For PbF2 (fluorite), the shear strain between [110] and [001] giving a mean nearest-neighbour distance of 2.5972 Å, with a tolerance of 0.0020 Å, was searched for. The calculations were carried out at the PBE level using the unnamed code. Only the settings 0, +1.5, +3 and +4.5 % can be used for the runs.

At +4.5 %, a value of 2.5647 Å was obtained in the first run.

A value below the target was obtained in the first run, which used a setting at one end of the range. The search is therefore continued on the one remaining side, with +3 %. The result is 2.5756 Å.

A straight line through the last two runs reaches the target at about 0.0 %. The nearest available setting, 0 %, was used next and gave 2.5984 Å.

The tolerance is met, and the search is concluded with three runs in total.